We ask at which share of Pt replaced by Ni the lattice parameter a of Pt4Si3Ge (Pm) reaches 5.19 Å, within 0.03 Å, and answer with SevenNet-0 calculations in SevenNet. Runs are available at 0, 25, 50, 75 and 100 % and at no other setting.

The search begins at 50 %, which gives 5.45 Å.

Too high so far. Lacking a direction from a single run, we calculate at 100 % and obtain 5.21 Å.

The result lies within the tolerance, which ends the search after two runs.